A crystal with a surface energy of 0.60 J/m², within 0.03 J/m², was searched for among 10 films that contain gallium. To this end, the surface energy was computed with VASP, using r2SCAN, for one candidate at a time.

The following table lists the candidates together with their mean nearest-neighbour distance, taken from earlier calculations.

```
candidate         crystal structure    film  mean nearest-neighbour distance (Å)
LaGa3Cu(100)                   I4mm   6.4 Å                                2.614
Ga2PN(11-20)                    R3m   7.0 Å                                2.010
GaIn3Te2Se2(100)                 C2   4.1 Å                                2.662
Ga2Au(111)             antifluorite   3.5 Å                                2.557
Al2GaBi3(010)                  Imm2  20.2 Å                                2.748
LiGa2Ir(110)                Heusler   6.4 Å                                2.569
LiGaPb2O6(10-10)              P-31m   4.7 Å                                1.976
Al2GaSb3(11-20)                P3m1   4.3 Å                                2.613
AlGa3As3P(010)                   Cm   6.0 Å                                2.394
AlGa2P3(100)                     C2   5.8 Å                                2.333
```

The choice of the next candidate was based on earlier results for films that contain gallium, according to which a larger mean nearest-neighbour distance is mostly accompanied by a lower surface energy. A value of 0.18 J/m² was obtained for the first candidate, GaIn3Te2Se2(100). Since the value fell short of the target, AlGa3As3P(010), with a smaller mean nearest-neighbour distance of 2.394 Å, was calculated next, yielding 0.84 J/m². According to a linear estimate, the target corresponded to a mean nearest-neighbour distance of about 2.491 Å. The next candidate was Ga2Au(111) (2.557 Å), which gave 0.61 J/m². This crystal matches the target of 0.60 J/m² within the tolerance and was accordingly taken as the result of the search.